The question is at which pressure the volume per atom of Ni6Ge2P (P-62m) reaches 11.39 Å³, within 0.02 Å³. We answer it with PET-MAD-S 1.6 calculations in UPET. For this question, only the settings 0, 2, 4 and 6 GPa are open to us in the runs.

The starting point is 0 GPa, with a result of 11.52 Å³.

Known from physics: pressure lowers the volume per atom. With the current value too high, the search moves to 2 GPa and obtains 11.39 Å³.

Since this value is within the tolerance, we stop here, after two runs.